## Search among crystals of space group I-42d for a crystal with a given maximum zone-centre phonon frequency without LO shift

I want to find, among 10 crystals of space group I-42d, one with a maximum zone-centre phonon frequency without LO shift of 350.3 cm⁻¹, within 5.0 cm⁻¹. I compute the candidates one after another with PET-OMat-S in UPET 0.3.1.

For each candidate the mean nearest-neighbour distance is available from earlier calculations and is listed here.

| candidate | mean nearest-neighbour distance (Å) |
|---|---|
| ZnGeAs2 | 2.482 |
| Hg2SeS | 2.632 |
| AlAgSe2 | 2.487 |
| AlCuSe2 | 2.430 |
| ZnSiAs2 | 2.415 |
| ZnSnAs2 | 2.540 |
| ZnSnP2 | 2.438 |
| CdGeAs2 | 2.536 |
| GeSe2 | 2.401 |
| MgHgTe2 | 2.835 |

I guide the choice by a trend seen in earlier results for crystals of space group I-42d: those with a larger mean nearest-neighbour distance mostly have a lower maximum zone-centre phonon frequency without LO shift.

1. Run 1: ZnSnP2, with a maximum zone-centre phonon frequency without LO shift of 342.3 cm⁻¹.
2. Since the result falls short of the target, I choose ZnSiAs2, with a smaller mean nearest-neighbour distance of 2.415 Å. It yields 382.0 cm⁻¹.
3. Too high. The next candidate has a larger mean nearest-neighbour distance: AlCuSe2 (2.430 Å). The result is 350.9 cm⁻¹.

This is the crystal sought. The search is complete.